### Memo: share of Al replaced by B needed to reach a target lattice parameter a for AlP (zinc blende)

This memo reports a search for the share of Al replaced by B at which AlP (zinc blende) has a lattice parameter a of 5.50 Å, to within 0.05 Å. All runs use MACE-MPA-0 in MACE 0.3.16. Only the following settings can be checked: 0, 25, 75 and 100 %.

At 100 %, the starting point, the result is 4.53 Å. Run one was made at the end of the range and returned too low a value. That leaves settings on one side only. 75 % comes next and gives 4.74 Å. The last step went the right way but not far enough, so 0 %, further on, is next. It gives 5.49 Å. This lies within tolerance of the target of 5.50 Å, and the search ends after three runs.